### Target mean nearest-neighbour distance of HfSnSe2S2 (P3m1): scan over biaxial strain in the (0001) plane

The task was to find the biaxial strain in the (0001) plane at which the mean nearest-neighbour distance of HfSnSe2S2 (P3m1) reached 2.58 Å, within 0.01 Å. This was answered with calculations using PBE+D3(BJ) in the unnamed code. Only the settings -3, -1.5, 0, +1.5 and +3 % were accessible to the calculations.

The first run, at 0 %, gave 2.61 Å. So far the value had been too high. It is established that stretching a crystal usually moves its atoms apart, so −3 % was chosen for the next run, and it gave 2.58 Å. This met the requirement, and no further runs were made.